**Dependence of the minimum direct gap of Cd2Sb2O7 (Fd-3m) on strain along [001] under uniaxial stress**

Target: minimum direct gap of Cd2Sb2O7 (Fd-3m) equal to 0.50 eV ± 0.01 eV, varying the strain along [001] under uniaxial stress. Method: PBE+D3, run in CP2K 2026.2. Structures: relaxed with PBEsol prior to these calculations. Calculations are available only at the following settings: 0, +1, +2 and +3 %.

The search begins at +3 %, where the value obtained is 0.42 eV.

With +2 %, the next run gives 0.46 eV. This setting was chosen because the first run, made at the outermost available setting, gave a value below the target, which leaves settings on one side only.

Assuming a straight line through the last two results, the target lies near +1.0 %. The run is made at the closest available setting, +1 %, and gives 0.50 eV.

The result lies within the tolerance, so the search ends here.

A complete record of the runs, in the order carried out, is given below.

| strain (%) | minimum direct gap (eV) |
|---|---|
| 3 | 0.42 |
| 2 | 0.46 |
| 1 | 0.50 |